A band gap of 3.50 eV, within 0.10 eV, is to be found among 14 crystals that contain tin. Calculations with WC in GPAW 26.7.0 are carried out for one candidate at a time. The crystal structures had been relaxed beforehand with PBE.

The mean atomic mass of each candidate is already known and is listed in the table below.

<table>
<tr><th>candidate</th><th>structure</th><th>mean atomic mass (u)</th></tr>
<tr><td>Si7Ge4Sn3</td><td>Cm</td><td>60.23</td></tr>
<tr><td>Ta2GeSn</td><td>P3m1</td><td>138.31</td></tr>
<tr><td>Si3SnO8</td><td>C2</td><td>27.58</td></tr>
<tr><td>SnO2</td><td>P3_221</td><td>50.24</td></tr>
<tr><td>Au3PdSn2</td><td>C2/m</td><td>155.79</td></tr>
<tr><td>SiGeSnO6</td><td>P2</td><td>35.05</td></tr>
<tr><td>HfTiSn2O8</td><td>P3m1</td><td>49.31</td></tr>
<tr><td>BaCdSn2O6</td><td>R3</td><td>58.32</td></tr>
<tr><td>Ti2SnPbO6</td><td>P4/mmm</td><td>51.76</td></tr>
<tr><td>SnSiO4</td><td>F222</td><td>35.13</td></tr>
<tr><td>Si2SnO6</td><td>C2</td><td>30.10</td></tr>
<tr><td>AuPdSn8</td><td>C222</td><td>125.31</td></tr>
<tr><td>Ge2SnO6</td><td>C2</td><td>40.00</td></tr>
<tr><td>AuPdSn2</td><td>P-3m1</td><td>135.20</td></tr>
</table>

In earlier results for crystals that contain tin, the band gap mostly falls as the mean atomic mass rises, a higher mean atomic mass going with a smaller band gap. This trend guides the selection.

For the first candidate, Si2SnO6, the calculation gives 3.21 eV.

Since the value falls short of the target, a candidate with a lower mean atomic mass is chosen, namely Si3SnO8 (27.58 u). The calculation yields 3.44 eV.

With this, the crystal that was sought has been found.